The aim is to find the pressure at which the volume per atom of Ti5Te4 (I4/m) comes to 21.09 Å³, within 0.10 Å³. Calculations with PBE in VASP 6.6.1 are used for this. The available settings are limited to 0, 2, 4 and 8 GPa, and no runs can be made at other values.

The first run, at 0 GPa, gives 21.66 Å³. The value obtained is too high. Physically, pressure lowers the volume per atom. The search accordingly proceeds to 4 GPa, with a result of 20.56 Å³. Drawing a straight line through the last two results places the target at about 2.1 GPa. The run is made at 2 GPa, the nearest setting, and gives 21.07 Å³. Since this is within the tolerance, the search is closed, having taken three runs in total.